The task in this entry is to find, among 9 crystals that contain dysprosium, one whose net spin moment per atom is 1.65 μB within 0.08 μB. Each candidate is calculated separately with PBE in the unnamed code. For each candidate, the table gives its volume per atom from earlier calculations.

```
candidate              volume per atom (Å³)
DyTiSi (P4/nmm)                        20.8
DyEr (WC type)                         34.1
DyCoSi (Pnma)                          16.4
RbKDy2S4 (C2/m)                        27.1
DyAgO2 (I4_1/amd)                      14.8
LaDyRu6C4 (P6/mmm)                     12.8
DyMnSi (Pnma)                          17.7
LaDyRu6BC3 (P-6m2)                     13.0
DyPtBi (half-Heusler)                  26.0
```

The choice is guided by a trend seen earlier for crystals that contain dysprosium. Where the volume per atom is larger, the net spin moment per atom is mostly larger as well.

The first candidate is DyMnSi, and its net spin moment per atom comes out as 2.32 μB. Since the result lies above the target, I choose a candidate with a smaller volume per atom. It is LaDyRu6BC3 (13.0 Å³), and the result is 0.40 μB. The linear estimate through the last two points is a volume per atom of 16.1 Å³. The nearest candidate still open is DyCoSi, with 16.4 Å³. The result is 1.61 μB. This is the crystal I was looking for.